The question here is at which biaxial strain in the (100) plane the volume per atom of In3SbAsP (Imm2) reaches 31.31 Å³, within 0.05 Å³. Calculations with PBE in VASP are used to answer it. Only the settings -0.75, 0, +0.75 and +1.5 % can be used for the calculations.

The first run, at −0.75 %, gives 30.39 Å³. With the result too low, the choice of the next setting follows from the fact that stretching a crystal usually gives it more volume. Running 0 % gives 30.69 Å³.

A linear estimate from the last two runs puts the target at about +1.55 %. We run the nearest available setting, +1.5 %, and get 31.32 Å³. With this result inside the tolerance, the search for 31.31 Å³ is complete after three runs.

All of the runs described above appear in the table below, listed in order of execution.

| strain (%) | volume per atom (Å³) |
|---|---|
| −0.75 | 30.39 |
| 0 | 30.69 |
| 1.5 | 31.32 |